The share of Ga replaced by Al at which the density of GaCuO2 (R-3m) equals 5.7 g/cm³, to within 0.1 g/cm³, is found by calculations in CP2K 2026.2 with LDA. Runs can be carried out at 0, 33.3, 66.7 and 100 % and at no other setting.

Starting at 100 % gives 5.3 g/cm³. The first run lies at a limit of the range, and its result is too low. Only one direction is left. The run at 33.3 % gives 6.1 g/cm³. A line through the last two points meets the target at about 67 %. The run at 66.7 %, the nearest setting, yields 5.7 g/cm³. The tolerance is met, so no further run is needed.